### Choosing the pressure for LiVSe2 (R-3m) to reach a set Fermi velocity

We want to find the pressure at which LiVSe2 (R-3m) has a Fermi velocity of 0.93 ×10⁵ m/s, allowing a tolerance of 0.01 ×10⁵ m/s. The calculations use PBEsol in the unnamed plane-wave code. Only the settings 0, 2, 4 and 6 GPa were available for the runs.

A first calculation at 0 GPa gives a value of 0.86 ×10⁵ m/s.

The starting setting was at one end of the range, and the value it produced is too low. This leaves only settings on one side to try. We therefore continue with 4 GPa, which yields 0.93 ×10⁵ m/s. Since this matches the target of 0.93 ×10⁵ m/s within the tolerance, no further runs are needed.